In this exercise, we look for the share of Zn replaced by Hg at which ZnS (zinc blende) has a lattice parameter a of 5.876 Å, to within 0.030 Å. The calculations use PET-OMat-S in UPET. You can only run the calculation at the following settings: 0, 25, 50, 75 and 100 %.

We start at 50 % and get 5.717 Å. Too low so far. Since one run says nothing about the direction, we add a run at 75 %. It gives 5.856 Å. That is close enough to the target of 5.876 Å, and we stop after two runs.